Target maximum zone-centre phonon frequency without LO shift of VFeSb (half-Heusler): scan over pressure

Calculations with PBEsol in VASP were used to find the pressure giving VFeSb (half-Heusler) a maximum zone-centre phonon frequency without LO shift of 294 cm⁻¹, within 1 cm⁻¹. No runs were possible between or beyond the listed settings, which were 0, 2, 4, 6 and 8 GPa.

The first run, at 0 GPa, gave 283 cm⁻¹.

After the first run at an extreme setting gave a value that was too low, the search was limited to settings on one side. The result for 2 GPa was 289 cm⁻¹.

A linear estimate from the last two runs put the target at about 3.7 GPa. The run was made at 4 GPa, the nearest available, and gave 294 cm⁻¹.

That met the target of 294 cm⁻¹ within the tolerance, so the search stopped.

A record of all runs, in the order in which they were performed, is given below.

| pressure (GPa) | max. phonon at Γ, no LO shift (cm⁻¹) |
|---|---|
| 0 | 283 |
| 2 | 289 |
| 4 | 294 |